The formation energy of crystals of four elements and the search for a specified value

Among 10 crystals of four elements, one with a formation energy within 0.090 eV/atom of -0.674 eV/atom is sought. Calculations are performed with MACE-MPA-0 in MACE for a single candidate at a time. The mean nearest-neighbour distance of each candidate is known from earlier calculations and is listed below.

```
candidate	structure	mean nearest-neighbour distance (Å)
Si2GeSnC2	Imm2	2.074
MgZn4CdO6	P2/m	2.164
ZnSnBi2O6	R3	2.107
ZrTiSi2O8	I-4m2	1.715
Mn2AlGaGe2	P4mm	2.493
Ta4NbMo3C4	Pm	2.159
Hf2Ti2CrN5	Imm2	2.139
Ti2NbVN4	C2/m	2.080
MgInAu2Sn	P-6m2	2.813
ZrTiSn2O6	R3m	2.015
```

Earlier results for crystals of four elements show that those with a larger mean nearest-neighbour distance mostly have a higher formation energy. This guides the choice of candidates.

1. The search begins with Mn2AlGaGe2, which gives -0.195 eV/atom.
2. The value is above the target. A smaller mean nearest-neighbour distance is therefore sought, and Ta4NbMo3C4 (2.159 Å) is calculated next, giving -0.437 eV/atom.
3. The last two results, joined by a straight line, point to a mean nearest-neighbour distance of about 1.832 Å. Calculation for the nearest remaining candidate, ZrTiSi2O8 with 1.715 Å, returns -3.078 eV/atom.
4. According to a linear estimate based on the last two results, the target corresponds to a mean nearest-neighbour distance of about 2.119 Å. ZnSnBi2O6, at 2.107 Å, is the closest candidate remaining and gives -1.516 eV/atom.
5. This is too low, so a crystal with a larger mean nearest-neighbour distance is taken next. The choice is Hf2Ti2CrN5, with a mean nearest-neighbour distance of 2.139 Å, and it gives -1.511 eV/atom.

The screening stops here without a result. Taken together, the computed values and the selection rule indicate a mean nearest-neighbour distance between 2.139 Å and 2.159 Å for the wanted crystal, and none of the candidates still untried lies in that range. The value closest to the target of -0.674 eV/atom was -0.437 eV/atom, obtained for Ta4NbMo3C4.